I look for the pressure that gives InSe (R3m) a lattice parameter c of 23.5197 Å, within 0.0500 Å. Method: PBEsol+D3, run in GPAW 26.7.0. My choice is limited to 0, 1.5, 3 and 4.5 GPa.

First run, at 0 GPa: 24.2944 Å. So far the result is too high. I know that pressure usually shortens the lattice parameters. That points to 3 GPa, and there I got 23.5178 Å. This is close enough to 23.5197 Å. The search ends after two runs. Between the runs, the exact target of 23.5197 Å would lie at about 2.99 GPa.